Task: find the biaxial strain in the (0001) plane at which the band gap of MgZnSeS (P3m1) reaches 1.647 eV, within 0.007 eV. Calculations with PBE in GPAW 26.7.0 answer this. Runs are possible only at -1.5, 0, +1.5 and +3 %.

Starting at 0 % yields 1.663 eV. Above target. A second run at −1.5 % is needed to see the direction, and it gives 1.677 eV. By a linear estimate, the target lies near +1.7 %. The next run uses the nearest setting, +1.5 %, and returns 1.629 eV. The search ends without a match. Between the neighbouring settings 0 % and +1.5 % the target of 1.647 eV is crossed, yet both results miss the tolerance. 0 % comes closest, at 1.663 eV. Linear interpolation puts the target near +0.7 %.